## Finding the pressure at which WB (Cmcm) reaches a target lattice parameter a

The goal is to find the pressure that brings the lattice parameter a of WB (Cmcm) to 3.0949 Å, with a tolerance of 0.0030 Å. Each run is a PET-MAD-S 1.6 calculation in UPET 0.3.1. The available runs cover 0, 5, 10 and 20 GPa, and no other settings.

Our first run is at 0 GPa. The result is 3.1616 Å. So far the value is too high. Since pressure usually shortens the lattice parameters, the next run uses 5 GPa, which gives 3.1439 Å. Drawing a straight line through the last two results, we expect the target at about 18.8 GPa. We run at the closest available setting, 20 GPa, and get 3.0968 Å. That meets the target of 3.0949 Å within the tolerance, and the search ends.

The table gives the complete set of runs described above, from first to last.

| pressure (GPa) | a (Å) |
|---|---|
| 0 | 3.1616 |
| 5 | 3.1439 |
| 20 | 3.0968 |